# Which biaxial strain in the (100) plane brings the minimum direct gap of NaLi3H4 (Pmmm) to a set value

For NaLi3H4 (Pmmm), the minimum direct gap is to be brought to 5.816 eV, within 0.005 eV, by choosing the biaxial strain in the (100) plane. Calculations with mBJ in VASP at different settings settle the question. All structures had been relaxed with PBE before the properties were calculated with a different method. Here the available settings are -1.5, -0.75, 0, +0.75 and +1.5 %, and results exist for no others.

At 0 %, the first run gives a value of 5.777 eV. The result falls short of the target, and one run cannot tell us which way to go. A second run at −0.75 % gives 5.797 eV. Drawing a straight line through the last two results, we expect the target near −1.46 %. We therefore run at −1.5 %, the closest available setting, and obtain 5.813 eV. That is close enough to the target, and the search is complete after three runs.